Aim of this series: the strain along [0001] under uniaxial stress giving SiGe (P3m1) a volume per atom of 21.148 Å³ within 0.030 Å³, found from runs with PET-OMAD-S in UPET 0.3.1. Settings available for the runs: -2, -1, 0, +1 and +2 %. Nothing in between could be run.

A first calculation at 0 % gave 21.272 Å³.

Result too high. Because stretching a crystal usually gives it more volume, the search moved to −1 %, which returned 21.146 Å³.

This result was close enough to the target of 21.148 Å³, within the tolerance, and the search was finished.

By interpolation between the runs, the setting for exactly 21.148 Å³ was about −0.98 %.